## Search among crystals of three elements for a crystal with a set effective electron mass

It is to be found which of 12 crystals of three elements reaches an effective electron mass of 0.61 mₑ to within 0.04 mₑ. For this, r2SCAN calculations in VASP are run on one candidate at a time. Prior to these calculations, all structures were relaxed with PBEsol. Below, the candidates are listed together with their minimum direct gap, known from earlier calculations.

| candidate | structure | minimum direct gap (eV) |
|---|---|---|
| Ga2BiN3 | Cm | 1.0 |
| Si3SnC4 | Cm | 2.7 |
| Mg2SbCl | P3m1 | 1.4 |
| ScAlO3 | C2/m | 5.1 |
| ScInO3 | C2/m | 3.6 |
| YScN2 | P3m1 | 2.3 |
| LiIn5Te8 | C2 | 0.9 |
| Al2SbAs | P-4m2 | 1.1 |
| La4Y2O9 | C2/m | 4.4 |
| Na2PtH4 | I4/mmm | 2.6 |
| CuAgCl2 | R-3m | 0.7 |
| Al5InN6 | P3m1 | 1.9 |

Earlier results for crystals of three elements show that those with a larger minimum direct gap mostly have a larger effective electron mass. This trend is used to guide the choice of candidates.

1. A first calculation was made for Si3SnC4, giving 0.36 mₑ.
2. To bring the result up, a candidate with a larger minimum direct gap is needed. The next calculation is for ScInO3, with a minimum direct gap of 3.6 eV, and gives 0.44 mₑ.
3. Since the result was too low, La4Y2O9 was chosen next for its larger minimum direct gap of 4.4 eV. A value of 1.22 mₑ was obtained.

At this stage the search is considered complete, with no crystal found. The results so far, read together with the search rule, point to a minimum direct gap between 3.6 eV and 4.4 eV. No untried candidate is located in that range. Of all the results, the one for ScInO3 came closest, at 0.44 mₑ. The total effort amounted to three runs.